Using GFN1-xTB in tblite, I searched for the shear strain between [110] and [001] that brings the mean nearest-neighbour distance of BeTe (zinc blende) to 2.3819 Å, within 0.0010 Å. The settings are limited to 0, +2.25, +4.5 and +6.75 %, so any run has to use one of them.

The search began at +4.5 %, with a result of 2.3891 Å. The value is too high, and one run alone does not show the direction. A second run at +2.25 % gave 2.3969 Å. A straight line through the last two runs reaches the target at about +6.6 %. The nearest setting available is +6.75 %, and it gave 2.3815 Å. Since this lies within the tolerance, no further runs were needed. The search took three runs in total.